Which biaxial strain in the (010) plane gives Nb2W5 (C2/m) a volume per atom of 16.365 Å³? A deviation of up to 0.010 Å³ is accepted. The volume per atom is calculated with MACE-MPA-0 in MACE 0.3.16. Calculations can be done for -1.5, -1, -0.5 and 0 % and for no other setting.

At 0 %, the result is 16.603 Å³.
So far the result is too high. We know that stretching a crystal usually gives it more volume. That points to -1 %, which gives 16.443 Å³.
A straight line through the last two runs reaches the target near -1.49 %. The nearest available setting is -1.5 %, which gives 16.365 Å³.
The target is 16.365 Å³, and this result lies within the tolerance. We stop here.

Below is every run so far, listed in order of execution.

```
strain (%),volume per atom (Å³)
0,16.603
-1,16.443
-1.5,16.365
```